## Searching indium-doped crystals for a given substitution energy

Which of 13 indium-doped crystals has a substitution energy of 3.7 eV, within 0.2 eV? This is answered by calculating the substitution energy of one candidate at a time, with MACE-MPA-0+D3(BJ) in MACE. For each candidate, the change in volume per atom is already known from previous calculations. These values are listed below.

```
candidate    crystal structure                      defect  change in volume (%)
Al4GaSb2As3               Imm2  In-doped, cell of 30 atoms                   1.5
Mg3ZnGe2O8                R-3m  In-doped, cell of 28 atoms                   3.4
Al2AsP                    P3m1  In-doped, cell of 36 atoms                   1.1
Cd2SeSO8                    Pm  In-doped, cell of 24 atoms                  −1.1
ZnHg2Te3                    C2  In-doped, cell of 24 atoms                  −0.3
ZrHfO4                    Pban  In-doped, cell of 24 atoms                   2.2
Cd5SeS4                     Cm  In-doped, cell of 30 atoms                  −0.2
HgZnTe2                    R3m  In-doped, cell of 28 atoms                   1.6
ZrSe2                CdI2 type  In-doped, cell of 27 atoms                   1.9
SiGe5                     P3m1  In-doped, cell of 24 atoms                   2.6
ZnGeO3                    Pnma  In-doped, cell of 40 atoms                   3.2
Zn4SiSnO8                  I-4  In-doped, cell of 28 atoms                   1.9
HfGeO4                  I4_1/a  In-doped, cell of 24 atoms                   4.2
```

For indium-doped crystals, the change in volume per atom and the substitution energy have mostly risen together in earlier results. Those with a larger change in volume per atom tend to have a higher substitution energy, and this guides the choice.

1. For the first candidate, In-doped Cd5SeS4, the calculation gives 0.2 eV.
2. That is below the target. The next candidate therefore has a larger change in volume per atom: In-doped ZrHfO4, at 2.2 %, which gives 7.7 eV.
3. A linear estimate from the last two results places the target near a change in volume per atom of 0.9 %. The closest remaining candidate is In-doped Al2AsP, at 1.1 %. It gives 0.8 eV.
4. By a linear estimate from the last two results, the target corresponds to a change in volume per atom near 1.6 %. The closest remaining candidate is In-doped HgZnTe2 (1.6 %), which yields 0.5 eV.
5. In-doped HgZnTe2 did not follow the rule of thumb: its result lies further from the target. The change in volume per atom is therefore not all that matters. The search goes on. To bring the result up, the search picks a crystal with a larger change in volume per atom: In-doped ZrSe2 (1.9 %). It gives 3.6 eV.

This is the crystal that was looked for, found after five runs.